Aim: to find the biaxial strain in the (0001) plane at which the mean nearest-neighbour distance of Li2TaNbS6 (R3) reaches 2.385 Å, within 0.001 Å. Method: PBE calculations in the unnamed plane-wave code. Only the settings -2, -1, 0, +1 and +2 % are available for the calculations.

An initial run at −1 % returns 2.367 Å.

At this stage the result is too low, and stretching a crystal usually moves its atoms apart. Setting +1 % is therefore run next. It gives 2.379 Å.

Drawing a straight line through the two latest results puts the target near +2.0 %, so the next run is at +2 %. It gives 2.385 Å.

The value is within the tolerance, which ends the search after three runs.